The aim is to find, among 13 point defects in crystals that contain arsenic, one with a change in volume per atom of 4.739 %, within 0.200 %. Candidates are calculated one after the other with PBE in VASP.

Each candidate has a distance to the site's neighbours from earlier calculations. These are listed below.

| candidate | crystal structure | defect | mean distance to neighbours (Å) |
|---|---|---|---|
| Ag3AsS4 | P-43m | Si-doped, cell of 32 atoms | 2.16 |
| Al2Ga3As5 | R3m | 20% Sn | 2.69 |
| Al2InAsP2 | Cm | 12.5% Se | 2.65 |
| LaNi2As2 | P4/nmm | 12.5% Si | 2.35 |
| Ga2In3As2P3 | Cm | S-doped, cell of 30 atoms | 2.62 |
| Sb2As2Te5Se | Cm | I-doped, cell of 30 atoms | 3.25 |
| Ga4As3P | Amm2 | Se-doped, cell of 32 atoms | 2.60 |
| GaIn2As2P | Imm2 | Ti-doped, cell of 30 atoms | 2.51 |
| Ga3Sb2As | P3m1 | Zn-doped, cell of 24 atoms | 2.62 |
| Al3In2SbAs4 | R3m | Te-doped, cell of 30 atoms | 2.80 |
| Na2Re2AsP | P4mm | Se-doped, +3% biaxial strain in the (001) plane, cell of 24 atoms | 2.55 |
| AlAs | wurtzite | Se-doped, cell of 36 atoms | 2.57 |
| Al2GaBAs4 | Pm | Si-doped, cell of 32 atoms | 2.48 |

The search is guided by earlier results for point defects in crystals that contain arsenic, in which a larger distance to the site's neighbours mostly came with a larger change in volume per atom.

The calculation for Se-doped Ga4As3P comes first and yields 2.324 %.

Too low. A crystal with a larger distance to the site's neighbours is chosen, Al2Ga3As5 with 20% Sn (2.69 Å), and gives 4.756 %.

With this result inside the tolerance, the crystal is identified and the search is complete after two runs.